Objective: a minimum direct gap of 4.339 eV ± 0.200 eV among 11 crystals of three elements. Method: mTASK in VASP 6.6.1, one candidate per run. Structures used here come from an earlier relaxation with HSE06+D3. The known mean atomic mass of each candidate is listed below.

| candidate | structure | mean atomic mass (u) |
|---|---|---|
| MgH6C2 | P2_1/c | 6.0 |
| AgCN | P6mm | 44.6 |
| TeCO | R3m | 51.9 |
| CuCN | P6mm | 29.9 |
| SeCO | R3m | 35.7 |
| Mo2SeS3 | Pm | 61.2 |
| Sb2TeSe2 | R-3m | 105.8 |
| AuCN | P6mm | 74.3 |
| Bi2TeSe2 | R-3m | 140.7 |
| CSO | R3m | 20.0 |
| Mg2Al2Se5 | P-3m1 | 55.3 |

In earlier results for crystals of three elements, mean atomic masses and minimum direct gaps mostly moved in opposite directions: a higher mean atomic mass, a smaller minimum direct gap. This trend guides the selection here.

SeCO is calculated first and gives 5.743 eV. The result is too high. Mo2SeS3, with a higher mean atomic mass (61.2 u), follows and gives 1.918 eV. The last two results, joined by a straight line, point to a mean atomic mass of roughly 45.1 u. Next: AgCN (44.6 u), result 4.455 eV. This crystal meets the target, and no further candidates need to be checked.